For Li2Se (antifluorite), I determine with MS2 calculations in GPAW 26.7.0 the biaxial strain in the (111) plane at which the density comes to 2.842 g/cm³ within 0.009 g/cm³. I could only run calculations at -2, -1, 0, +1 and +2 %, so the answer is restricted to these settings.

I begin at 0 %, where I find 2.903 g/cm³. At this point my result was too high. It is known that stretching a crystal usually lowers its density, so the next setting I chose was +2 %, and it yielded 2.815 g/cm³. Drawing a straight line through the two most recent results, I place the target at about +1.4 %. The calculation at +1 %, the closest setting available, yields 2.858 g/cm³. The search ended without a match. Between the adjacent settings +1 % and +2 %, the result passes through 2.842 g/cm³, but neither run falls within the tolerance. Of the two, +1 % comes closest with 2.858 g/cm³. Interpolating linearly, I estimate that the target corresponds to about +1.4 %.